Which of 9 crystals of space group P3m1 has an elastic constant C12 of 29.17 GPa, within 4.00 GPa? Each candidate is calculated in turn. The calculations use PBE in the unnamed code. Each candidate already has a calculated volume per atom. The values are as follows.

\begin{tabular}{lr}
\hline
candidate & volume per atom (Å³) \\
\hline
AlGaIn2N4 & 13.57 \\
Mg6TeSe4S & 27.40 \\
Si2Sn & 25.32 \\
Hg3TeS2 & 30.03 \\
Zn3Cd3Se5S & 25.97 \\
WSi3C4 & 11.13 \\
Si2Ge2SnC & 20.10 \\
CdHgTeSe & 33.30 \\
GaInAs2N4 & 14.25 \\
\hline
\end{tabular}

Earlier results cover crystals of space group P3m1. In them, a lower elastic constant C12 usually accompanies a larger volume per atom. That trend guides which candidate comes next. A first calculation for Mg6TeSe4S gives 35.43 GPa. That is too high. The next candidate has a larger volume per atom. It is Hg3TeS2, with a volume per atom of 30.03 Å³. It gives 31.93 GPa. This crystal is the one sought. The search ends.